Calculations at the optB88-vdW level in SIESTA 5.4.2 were used to locate the pressure at which Si3P4 (P6_3/m) attains a mean nearest-neighbour distance of 2.2677 Å, to within 0.0020 Å. Runs can be carried out only at 0, 1, 2, 3 and 4 GPa, with no intermediate settings.

Starting at 0 GPa, we obtain 2.2844 Å. With the current value too high, the choice of the next setting follows from the fact that pressure usually brings the atoms closer together. Accordingly, 2 GPa is calculated next and yields 2.2671 Å. The value is within the tolerance, which ends the search. An exact value of 2.2677 Å would correspond, by interpolation, to about 1.93 GPa.